Finding the biaxial strain in the (10-10) plane that gives Si3GeO8 (P3) the band gap I want

The aim is to locate the biaxial strain in the (10-10) plane for which the band gap of Si3GeO8 (P3) comes to 4.24 eV within 0.01 eV, using PBE in GPAW. The choice is restricted to -1, 0, +1 and +2 %, since those are the only settings at which runs can be made.

A first calculation at 0 % comes out at 4.40 eV. The value is above the target. With only one run there is no way to know which direction helps, so a second calculation at +2 % follows and yields 4.24 eV. This is close enough to the target of 4.24 eV, and the search ends after two runs.